Searching crystals that contain antimony for a given bulk modulus

Among 11 crystals that contain antimony, one is sought whose bulk modulus is 30.25 GPa, within 1.00 GPa. Each candidate is calculated in turn, using PET-OMAD-S in UPET 0.3.1.

The table below lists the mean nearest-neighbour distance of each candidate. These values come from earlier calculations.

| candidate | structure | mean nearest-neighbour distance (Å) |
|---|---|---|
| GaInBSb3 | P3m1 | 2.490 |
| Ga2In2SbAs3 | Pmm2 | 2.537 |
| Al2GaInSb4 | P-42m | 2.681 |
| LiZnSb | half-Heusler | 2.726 |
| Ga3InBiSb2P | Cm | 2.537 |
| AlIn4SbAs4 | I-4 | 2.572 |
| Ti4Sb2AsP | P2/m | 2.527 |
| Ga2In3Sb3As2 | R3m | 2.646 |
| K3Sb | Fm-3m | 3.629 |
| Cs2AgSbCl6 | Fm-3m | 2.861 |
| Ba2SbCl | R-3m | 3.374 |

For crystals that contain antimony, a larger mean nearest-neighbour distance mostly goes with a lower bulk modulus. The search uses this as a guide.

First, Ti4Sb2AsP is calculated. The result is 109.64 GPa. Since this is too high, K3Sb is chosen next. Its mean nearest-neighbour distance, 3.629 Å, is larger. It gives 13.39 GPa. A straight line through the last two results puts the target at a mean nearest-neighbour distance of about 3.436 Å. Of the candidates left, Ba2SbCl comes nearest, at 3.374 Å. It gives 22.95 GPa. Since this is too low, Cs2AgSbCl6 is chosen next. Its mean nearest-neighbour distance, 2.861 Å, is smaller. It gives 29.63 GPa. This is the crystal that was looked for. The search ends here.